# The formation energy across crystals that contain zirconium and the search for a match

The question here is which of 8 crystals that contain zirconium has a formation energy of -1.70 eV/atom to within 0.05 eV/atom. We calculate the formation energy candidate by candidate with PBE, using GPAW.

Each candidate's mean nearest-neighbour distance is already available from earlier calculations, and we list these values here.

| candidate | mean nearest-neighbour distance (Å) |
|---|---|
| ZrHf4N5 (Immm) | 2.266 |
| ZrHfTaN3 (P-3m1) | 2.241 |
| ScZrPt4 (F-43m) | 2.807 |
| ZrMoN2 (R-3m) | 2.224 |
| ZrHfTi2N4 (P2/m) | 2.189 |
| Sr2Zr2P3Cl3 (Amm2) | 2.671 |
| BaZrAl2O6 (P4/mmm) | 2.019 |
| Zr2FeCuO6 (R3) | 2.043 |

We are guided by earlier results for crystals that contain zirconium, in which a larger mean nearest-neighbour distance mostly came with a higher formation energy.

First in line is ZrHfTaN3. Its formation energy is -1.44 eV/atom. The result exceeds the target, which points to a smaller mean nearest-neighbour distance. We therefore take ZrHfTi2N4 (2.189 Å) and obtain -1.68 eV/atom. That result lies within the tolerance, which makes this crystal the one sought. The search took two runs in total.